**Setting pressure for a target density in PtSi4 (Ccce)**

This entry seeks the pressure at which PtSi4 (Ccce) has a density of 7.087 g/cm³. A deviation of 0.020 g/cm³ is accepted. The runs use PBEsol in Quantum ESPRESSO. The permitted settings are 0, 2.5, 5 and 7.5 GPa. Runs at other settings are not possible.

At 2.5 GPa the result is 6.886 g/cm³. It is known that pressure raises the density. The value reached so far is too low. The next run therefore uses 7.5 GPa. Its result is 7.088 g/cm³.

The run at 7.5 GPa gives 7.088 g/cm³. This is close enough to 7.087 g/cm³. In total, two runs were needed. Interpolation between the runs puts exactly 7.087 g/cm³ at about 7.48 GPa.